Finding a crystal with the wanted volume per atom among crystals of four elements

We search 12 crystals of four elements for one with a volume per atom of 20.895 Å³, within 0.700 Å³, and calculate each candidate in turn with SevenNet-0+D3(BJ) in SevenNet.

The table lists the mean atomic mass of each candidate, which is already known.

| candidate | structure | mean atomic mass (u) |
|---|---|---|
| ZrHfTi2O8 | C2/m | 41.1 |
| TiZn2SnO6 | R3 | 39.3 |
| LuScSi2O7 | C2 | 35.3 |
| ZrTiPb2O6 | P4/mbm | 64.9 |
| Sb2SeSI2 | Pmc2_1 | 101.4 |
| SrBiAsO6 | P312 | 51.9 |
| Li6LaYSb4 | P2/m | 63.0 |
| Cs2CdTe2O6 | R-3m | 66.3 |
| YGa2InO6 | P-3m1 | 43.9 |
| Bi2Sb2Te5Se | R3m | 137.8 |
| Y2TaNbO8 | P-1 | 48.3 |
| LiTa2AuO6 | R3 | 66.2 |

Among crystals of four elements, a higher mean atomic mass mostly goes with a larger volume per atom, according to earlier results. This guides which candidate we try. We begin with SrBiAsO6 and obtain a volume per atom of 14.422 Å³. This is too low, so we move to a crystal with a higher mean atomic mass: LiTa2AuO6, with 66.2 u. It gives 11.703 Å³. The result for LiTa2AuO6 moves away from the target, against the rule of thumb, so the mean atomic mass does not decide everything. We need a higher result, so we take Bi2Sb2Te5Se, with a higher mean atomic mass of 137.8 u. The calculation gives 31.531 Å³. A straight line through the last two results puts the target at a mean atomic mass of about 99.4 u. Of the crystals left, Sb2SeSI2 comes nearest, with 101.4 u. It gives 30.103 Å³. This is too high, so we move to a crystal with a lower mean atomic mass: Cs2CdTe2O6, with 66.3 u. It gives 20.230 Å³. That makes this crystal the one we want, and we stop here.